**A target shear modulus among crystals that contain zinc**

Which of 11 crystals that contain zinc has a shear modulus of 19.8 GPa, within 1.0 GPa? We calculated the shear modulus for one candidate at a time with MACE-MPA-0 in MACE.

For each candidate, the mean nearest-neighbour distance from earlier calculations is as follows:

```json
[
  {"candidate": "LaZnPd2 (P6_3/mmc)", "mean nearest-neighbour distance (Å)": 2.781},
  {"candidate": "ZnCu2PbTe4 (Aem2)", "mean nearest-neighbour distance (Å)": 2.651},
  {"candidate": "Ca3Zn2O5 (R-3m)", "mean nearest-neighbour distance (Å)": 2.293},
  {"candidate": "Zn2Ga3InO8 (R-3m)", "mean nearest-neighbour distance (Å)": 2.030},
  {"candidate": "Zn4Ga2O7 (P6_3/mmc)", "mean nearest-neighbour distance (Å)": 1.986},
  {"candidate": "Zn5CoO6 (Cm)", "mean nearest-neighbour distance (Å)": 1.999},
  {"candidate": "Zn4CdTeS4 (R3m)", "mean nearest-neighbour distance (Å)": 2.404},
  {"candidate": "Zn5HgSe3S3 (P3m1)", "mean nearest-neighbour distance (Å)": 2.428},
  {"candidate": "ZnCdW2O8 (P2)", "mean nearest-neighbour distance (Å)": 1.935},
  {"candidate": "ZnIn2GeO6 (P-6m2)", "mean nearest-neighbour distance (Å)": 1.985},
  {"candidate": "Zn6CdTe5Se2 (R3m)", "mean nearest-neighbour distance (Å)": 2.617}
]
```

The choice is guided by earlier results for crystals that contain zinc: in these, a larger mean nearest-neighbour distance usually comes with a lower shear modulus.

The first candidate is Zn4Ga2O7, with a shear modulus of 45.6 GPa.

Too high. A larger mean nearest-neighbour distance should help, so Zn4CdTeS4 (2.404 Å) comes next, giving 21.8 GPa.

A linear estimate from the last two points suggests a mean nearest-neighbour distance near 2.439 Å. The closest remaining candidate is Zn5HgSe3S3, at 2.428 Å, giving 25.7 GPa.

The rule of thumb fails for Zn5HgSe3S3, whose result moved away from the target. Clearly the mean nearest-neighbour distance is not the whole story, and the search continues. We are above the target and move to Zn6CdTe5Se2, whose mean nearest-neighbour distance of 2.617 Å is larger. This gives 19.2 GPa.

This crystal matches the target of 19.8 GPa, and the search stops.